### Which value of the pressure gives RuS2 (CdCl2 type) the required density

In this exercise we ask at which pressure the density of RuS2 (CdCl2 type) reaches 6.63 g/cm³, within 0.04 g/cm³. We answer it with PBEsol calculations in the unnamed plane-wave code. For this exercise, a calculation can be done at 0, 0.3, 7.5 and 10 GPa, but not in between or beyond these values.

Run one is at 0 GPa and yields 5.74 g/cm³. So far the result is too low. Here it helps that pressure raises the density. Following that, we move to 0.3 GPa, which gives 5.78 g/cm³. Using a linear estimate through the last two points gives about 6.67 GPa. The nearest setting is 7.5 GPa, and there the value is 6.44 g/cm³. A linear estimate from the last two runs puts the target at roughly 9.57 GPa. The nearest setting we can use is 10 GPa, which gives 6.62 g/cm³. This meets the target of 6.63 g/cm³ within the tolerance, which took four runs in all.